Among 12 sheets that contain bismuth, we look for an effective electron mass of 0.52 mₑ within 0.02 mₑ. Candidates are run one after another with PBEsol in GPAW. The table below lists the minimum direct gap for each candidate, as known from earlier calculations.

```
candidate    minimum direct gap (eV)
BiAs5Te7Se2                      0.6
ScGeBiS4                         1.3
SrBiO2F                          1.4
CdBiSe2Cl                        0.8
Ta2BiSbS4O4                      2.1
Sc3BiTe3Se3                      1.1
ScGeBiSe4                        1.1
CdBiS2Cl                         1.2
Ge2Bi2Se5                        0.7
SrBiS2F                          0.7
Ta2BiPS4O4                       2.4
BaBi2Te4                         1.3
```

For sheets that contain bismuth, earlier results mostly pair a larger minimum direct gap with a larger effective electron mass. Candidates are picked with this in mind.

We start with CdBiSe2Cl, which gives 0.17 mₑ.

Too low. Moving to a larger minimum direct gap, we try SrBiO2F (1.4 eV) and get 0.20 mₑ.

Since the result falls short, the next pick has a larger minimum direct gap: Ta2BiSbS4O4 at 2.1 eV, yielding 0.51 mₑ.

That matches the target of 0.52 mₑ, and the search among crystals stops here.